Strain along [001] under uniaxial stress and the band gap of AlGaO3 (Cm)

The task is to find the strain along [001] under uniaxial stress that brings the band gap of AlGaO3 (Cm) to 2.988 eV. A deviation of up to 0.008 eV is accepted. We use PBEsol in VASP 6.6.1. The available settings are -1.5, 0, +1.5 and +3 %. No others can be used.

The first run, at 0 %, gives 3.106 eV. The result exceeds the target. We need a second point to find the direction. At +1.5 % we get 3.051 eV. The last two runs define a straight line. It meets the target near +3.2 %. The nearest setting we can use is +3 %, which gives 2.993 eV. The value falls within the tolerance. The search took three runs in all.

Each run is listed in the table below, in sequence.

| strain (%) | band gap (eV) |
|---|---|
| 0 | 3.106 |
| 1.5 | 3.051 |
| 3 | 2.993 |